Target: mean nearest-neighbour distance of 2.45 Å (tolerance 0.01 Å). Candidates: 12 crystals that contain tungsten. Method: PBE, VASP 6.6.1, one candidate per run.

Mean atomic mass of the candidates, known in advance:

| candidate | structure | mean atomic mass (u) |
|---|---|---|
| W2P | I4_1/amd | 132.9 |
| Ca2WN2 | C2/m | 58.4 |
| AlCuW2O8 | P2 | 48.9 |
| WPbO5 | Pc | 67.3 |
| WMoN2 | Cc | 77.0 |
| WSi2GeO8 | P3 | 36.7 |
| CsW2O6 | Fd-3m | 66.3 |
| W2SeO9 | P4/mmm | 49.2 |
| WMoO6 | Pmma | 47.0 |
| CrW2MoO12 | I4/mmm | 44.2 |
| Al5GaWO12 | P1 | 30.6 |
| ZrW2N3 | C2/m | 83.5 |

For crystals that contain tungsten, earlier results indicate that the mean nearest-neighbour distance is mostly larger where the mean atomic mass is higher. Candidates are selected accordingly. The first candidate is WMoO6. Its mean nearest-neighbour distance is 1.82 Å. Below target. A candidate with a higher mean atomic mass is taken: W2P, mean atomic mass = 132.9 u, giving 2.45 Å. This crystal fits the search, which ends after two runs.